The aim is a band gap of 0.64 eV, within 0.05 eV, among 11 crystals that contain zinc. Each candidate gets its own LDA (VWN) calculation in FLEUR MaX-R8.1. The geometries used here come from an earlier relaxation with PBE. For guidance, the table gives the known mean atomic mass of every candidate.

| candidate | structure | mean atomic mass (u) |
|---|---|---|
| Zn5HgS6 | P3m1 | 59.99 |
| ZnPbS2 | P3m1 | 84.17 |
| Zn4Te3Se | P3m1 | 90.41 |
| Zn3In | Pmm2 | 77.74 |
| Ba2ZnBiSb | Ima2 | 134.16 |
| MgZnIn4O8 | F-43m | 48.35 |
| ZnInTlO4 | R3m | 64.08 |
| Zn3Cd | Pmm2 | 77.14 |
| CdZnS2 | P3m1 | 60.48 |
| Mg3ZnO4 | R-3m | 25.29 |
| LuMgZn2 | Heusler | 82.51 |

Within crystals that contain zinc, earlier results mostly pair a higher mean atomic mass with a smaller band gap. The selection follows this.

1. LuMgZn2 is calculated first and gives 0.00 eV.
2. Below target, so the next pick is ZnInTlO4, whose mean atomic mass, 64.08 u, is lower. Result: 0.00 eV.
3. With the value too low, MgZnIn4O8 comes next for its lower mean atomic mass of 48.35 u, and it gives 1.36 eV.
4. The two most recent results, joined by a straight line, point to a mean atomic mass of roughly 56.68 u. Zn5HgS6, with 59.99 u, is the nearest remaining candidate, and its calculation gave 0.66 eV.

Found it. This crystal meets the tolerance after four runs.